At which thickness of a film with (110) faces does the ionisation energy of GaSb (zinc blende) reach 4.29 eV, within 0.01 eV? Answered by revPBE calculations in GPAW. The input structures are PBE relaxed structures. Only 6.6, 8.8, 11 and 13.2 Å are available as settings.

Start at 6.6 Å, giving 4.39 eV. Too high at the first run, which used the outermost setting. The next run therefore uses 11 Å and gives 4.29 eV. This lies within tolerance. No further runs are needed.